Which biaxial strain in the (001) plane brings AgCl (rock salt) to the wanted minimum direct gap?

At which biaxial strain in the (001) plane does the minimum direct gap of AgCl (rock salt) come to 3.32 eV, within 0.01 eV? We run PBE calculations in FLEUR MaX-R8.1 to find out. A relaxation with LDA provides the crystal structures for these calculations. At present the workflow accepts just the settings -1, 0, +1 and +2 %.

The first result is 3.35 eV, at +1 %. Too high so far. To learn which way to go, we add a run at -1 %, which gives 3.42 eV. Drawing a straight line through the last two results, we expect the target at about +1.9 %. The closest setting we can use is +2 %, which gives 3.30 eV. The target of 3.32 eV lies between the results for +1 % and +2 %, two neighbouring settings, but neither result falls within the tolerance. The closest is +2 %, with 3.30 eV. A straight line between the two results reaches the target at about +1.6 %.

The next table summarizes all runs described above, in the order in which we carried them out.

| strain (%) | minimum direct gap (eV) |
|---|---|
| 1 | 3.35 |
| -1 | 3.42 |
| 2 | 3.30 |